A formation energy of −2.0040 eV/atom, within 0.0800 eV/atom, is sought among 12 crystals that contain magnesium. For this purpose, the candidates are calculated individually with SIESTA at the vdW-DF-C09 level. The following table lists the mean nearest-neighbour distance of the candidates as determined in earlier calculations.

```
candidate   structure  mean nearest-neighbour distance (Å)
Mg3Bi2          P-3m1                                 2.98
MgSn5O6          P4mm                                 2.19
CsKMgSe2        P-4m2                                 2.98
MgZnGeO4         Imma                                 1.89
La2Mg3Cd5        Amm2                                 2.89
Mg2Zn2CdO5       Imm2                                 2.00
Mg3VO4          Pm-3m                                 2.12
Mg5Te4S        I4/mmm                                 2.79
Li2Mg          I4/mmm                                 2.93
MgCd2Cl6        P-31m                                 2.56
Mg10GaBi           C2                                 3.10
MgZn2O3          P3m1                                 1.98
```

The choice of the next candidate was guided by earlier results for crystals that contain magnesium, according to which the formation energy mostly rises with the mean nearest-neighbour distance. The first candidate is MgZnGeO4, for which a formation energy of −2.1109 eV/atom is obtained. A crystal with a larger mean nearest-neighbour distance is required because the result lies below the target. MgZn2O3, with a mean nearest-neighbour distance of 1.98 Å, is calculated next and gives −2.0241 eV/atom. As this value lies within the tolerance of the target, the search among the crystals was concluded with this candidate.